This search covers 11 point defects in crystals that contain antimony. The goal is a defect formation energy of 1.051 eV, within 0.100 eV. Each candidate is calculated in turn with LDA in CP2K.

The following values of the maximum shift of a host atom were calculated earlier. There is one per candidate.

| candidate | crystal structure | defect | max. shift of a host atom (Å) |
|---|---|---|---|
| Al4SbAs2P | P-42m | As-on-Sb antisite, cell of 64 atoms | 0.13 |
| GaIn2Sb3 | P3m1 | In-on-Ga antisite, cell of 24 atoms | 0.13 |
| BiSb3Te4Se2 | Cm | Te vacancy (site 1 of 4), cell of 29 atoms | 0.29 |
| GeBiSbTe4 | R3m | Sb vacancy, cell of 27 atoms | 0.37 |
| BiSb3Te3Se3 | Cm | Se-on-Sb antisite (next to 3 Se and 3 Te), cell of 30 atoms | 0.22 |
| CdSbS2Br | C2/m | Sb vacancy, cell of 29 atoms | 0.68 |
| Al3SbAs2 | Imm2 | As-on-Al antisite (next to 2 As and 2 Sb), cell of 30 atoms | 0.19 |
| BiSbTeSe2 | – | Sb vacancy, sheet, cell of 19 atoms | 0.27 |
| Al2Ga3Sb4As | Imm2 | Ga-on-Al antisite (next to 2 As and 2 Sb), cell of 50 atoms | 0.01 |
| SnBiSbTe4 | R3m | Bi vacancy, cell of 27 atoms | 0.23 |
| BiSb3Te6 | Cm | Sb interstitial, cell of 31 atoms | 0.78 |

Candidates are chosen with one trend in mind. In earlier results for point defects in crystals that contain antimony, those with a larger maximum shift of a host atom mostly show a higher defect formation energy.

1. Candidate one is the Sb vacancy in CdSbS2Br. Its calculated defect formation energy is 3.515 eV.
2. This lies above the target. Next is the Se-on-Sb antisite in BiSb3Te3Se3, whose maximum shift of a host atom is smaller, at 0.22 Å. Its result is 1.074 eV.

The search is complete after two runs. This crystal meets the target.